The 9 crystals that contain boron are searched for a density of 3.262 g/cm³, within 0.200 g/cm³, by calculating one candidate at a time with WC in SIESTA 5.4.2.

Already known for all candidates is the mean atomic mass:

| candidate | structure | mean atomic mass (u) |
|---|---|---|
| Sr2MgB2S6 | C2/m | 37.59 |
| LuBO3 | R-3c | 46.76 |
| FeNiB2 | Pmc2_1 | 34.04 |
| TiNbB4 | P6/mmm | 30.67 |
| LaRh3B | Pm-3m | 91.69 |
| Mn3CoB4 | Pm | 33.37 |
| Al4B4As3P5 | P3m1 | 33.18 |
| FeCoB2 | Pmc2_1 | 34.10 |
| AlBN2 | P3m1 | 16.45 |

In earlier results for crystals that contain boron, the density is mostly higher where the mean atomic mass is higher. Candidates are chosen accordingly.

First candidate: LaRh3B, giving 9.945 g/cm³. The result is too high, so Al4B4As3P5 follows, with a lower mean atomic mass of 33.18 u. It yields 3.279 g/cm³. With the result inside the tolerance of the target, this crystal is the one sought. The search took two runs.